### Finding the biaxial strain in the (11-20) plane at which ZnTe (P6_422) reaches a given band gap

ZnTe (P6_422): which biaxial strain in the (11-20) plane gives a band gap of 0.815 eV, to within 0.005 eV? Calculations with rSCAN in GPAW 26.7.0 should answer this. The crystal structures used here come from relaxations done with HSE06. Only -3.6, -2.4, -1.2 and 0 % can be run, and nothing else is available.

First run at -2.4 %: 0.872 eV. Too high so far, and one run does not show which way to move. Second run at -3.6 %: 0.814 eV. This is close enough to 0.815 eV, so the search ends here, after two runs. By interpolation between the runs, the setting for exactly 0.815 eV is about -3.58 %.